Screening crystals that contain selenium for a target band gap

The question was which of these 11 crystals that contain selenium has a band gap of 1.66 eV, give or take 0.10 eV. I ran the candidates one by one with HSE06 in the unnamed code. The structures were relaxed with r2SCAN before these calculations. The mean atomic mass is already known for every candidate. Here it is:

| candidate | mean atomic mass (u) |
|---|---|
| Si4Se7S (C2) | 58.1 |
| Mg5TeSe3S (Imm2) | 51.8 |
| CdCu2SiSe4 (Ama2) | 72.9 |
| Zn4TeSe2S (Amm2) | 72.4 |
| Al5CuSe8 (F-43m) | 59.3 |
| GaSe (zinc blende) | 74.3 |
| Cd3HgSe4 (P3m1) | 106.7 |
| CdCu2SiSeS3 (Cm) | 55.3 |
| ZnCu2GeSe4 (I-4) | 72.6 |
| Li2YSbTe3Se (Pm) | 85.8 |
| PbSe2 (I4/mcm) | 121.7 |

Earlier results help here. For crystals that contain selenium, those with a higher mean atomic mass mostly show a smaller band gap. So the mean atomic mass guides the search. The first run was for PbSe2. It gave a band gap of 0.21 eV. The result was below the target. So I went to a lower mean atomic mass and chose Li2YSbTe3Se (85.8 u). That gave 1.33 eV. Drawing a straight line through the last two points gives a mean atomic mass of roughly 75.2 u. GaSe, at 74.3 u, is the nearest one left. It gave 0.00 eV. With GaSe the result moved the wrong way. So mean atomic mass isn't the only factor. I continued from there. As the last result is too low, we move to CdCu2SiSeS3, whose mean atomic mass is lower at 55.3 u, and obtain 2.09 eV. A straight line through the last two results puts the target at a mean atomic mass of about 59.2 u. Of those left, Al5CuSe8 comes nearest, at 59.3 u. It gave 1.63 eV. That matches 1.66 eV within the tolerance. This is the one. It took five runs.